The task is to find out at which strain along [1-100] under uniaxial stress the transverse strain of VWCN (P3m1) equals -0.42 %, within 0.04 %, using calculations with r2SCAN in VASP 6.6.1. One practical point before we go on: calculations can be done only at -1.6, -0.8, +0.8 and +1.6 %.

Our first run is at +0.8 %. It gives -0.21 %. The value so far is too high. Since a crystal that is stretched in one direction usually shrinks across it, the next run uses +1.6 %, and it gives -0.42 %. That is close enough to the target of -0.42 %, so the search stops here after two runs.